The task is to find, among 13 films that contain indium, a crystal with a surface energy of 1.26 J/m² to within 0.03 J/m². Each candidate is calculated in turn with PBE in the unnamed code. Earlier calculations provide the mean nearest-neighbour distance for every candidate, as summarised below.

| candidate | crystal structure | film | mean nearest-neighbour distance (Å) |
|---|---|---|---|
| AlGaIn2P4(010) | Cm | 8.1 Å | 2.4119 |
| In2TeSe(110) | P4/mmm | 9.2 Å | 2.9200 |
| AlInSbAs(11-20) | P3m1 | 10.9 Å | 2.5678 |
| InN(11-20) | wurtzite | 9.0 Å | 2.1388 |
| In2Ni3Bi2(001) | C2/m | 5.2 Å | 2.6383 |
| ScInN2(110) | P4/mmm | 9.2 Å | 2.2315 |
| InSb(110) | zinc blende | 14.1 Å | 2.8598 |
| In6SbAs2P3(10-10) | P31m | 6.5 Å | 2.5976 |
| InAu2Sb(010) | P2_1/m | 8.6 Å | 2.8343 |
| In2CS(11-20) | R3m | 5.8 Å | 2.2639 |
| AlIn4Sb3N2(11-20) | R3m | 4.1 Å | 2.3432 |
| GaInSbAs(11-20) | R3m | 6.6 Å | 2.6094 |
| In2PN(11-20) | P3m1 | 7.8 Å | 2.2299 |

Since earlier results for films that contain indium show a larger mean nearest-neighbour distance mostly accompanying a lower surface energy, the search among them relied on this tendency.

The first candidate is In2TeSe(110), whose surface energy comes out as 0.15 J/m².

Since the result lies below the target, we turn to a crystal with a smaller mean nearest-neighbour distance, namely InN(11-20) (2.1388 Å), which yields 1.26 J/m².

That places it within the tolerance, and the search concludes after two runs.